Transverse strain of ZnInPt (Imma) as a function of strain along [001] under uniaxial stress

The aim is to find the strain along [001] under uniaxial stress at which ZnInPt (Imma) has a transverse strain of 1.10 %, within 0.10 %. Method: PET-OMat-S in UPET. The search is limited to -2.4, -1.2, +1.2 and +2.4 %, as runs at other settings are not possible.

The first run, at +2.4 %, gives −1.17 %. −1.2 % comes next, because a crystal that is stretched in one direction usually shrinks across it and the value so far is too low. It gives 0.47 %. A linear estimate from the last two runs puts the target near −2.6 %. The closest setting, −2.4 %, gives 1.05 %. That result is close enough to 1.10 %. The search stops after three runs.